This section searches 12 films with (110) faces for an electron affinity of 4.34 eV, with a tolerance of 0.10 eV. The electron affinity is calculated for each candidate in turn, with PBE+D3(BJ) in Quantum ESPRESSO. The calculations start from structures that had already been relaxed with PBE.

Earlier calculations provide the band gap for all candidates, shown in the table.

| candidate | crystal structure | film | band gap (eV) |
|---|---|---|---|
| K4Na2Te3(110) | – | 8 Å, K at the surface | 1.778 |
| CsI(110) | CsCl type | 16.5 Å | 3.348 |
| Na2Te(110) | – | 8 Å, Na at the surface | 1.846 |
| MgO(110) | rock salt | 7.5 Å | 1.885 |
| Ge2N2O(110) | – | 9 Å, N at the surface | 1.690 |
| Na2Li4Te3(110) | – | 8 Å, Li at the surface | 2.050 |
| Ge6Sb2N4O3(110) | – | 9 Å, Sb at the surface | 0.426 |
| NaCl(110) | rock salt | 4.0 Å | 4.498 |
| RbNaHI(110) | P4mm | 12.3 Å | 3.136 |
| Na2Ag4Te3(110) | – | 8 Å, Ag at the surface | 0.311 |
| Sn2H(110) | – | 9 Å, H-capped, H at the surface | 0.284 |
| Mg2SO(110) | P4/mmm | 19.4 Å | 3.063 |

The choice is guided by a trend seen in earlier results for films with (110) faces: those with a larger band gap mostly show a smaller electron affinity.

The calculation for CsI(110), the first candidate, gives 1.60 eV.

Too low, so Ge6Sb2N4O3(110) is tried next, with a smaller band gap of 0.426 eV. Its result is 4.38 eV.

Since the value is within the tolerance, this crystal is the answer, and no further crystals need to be checked.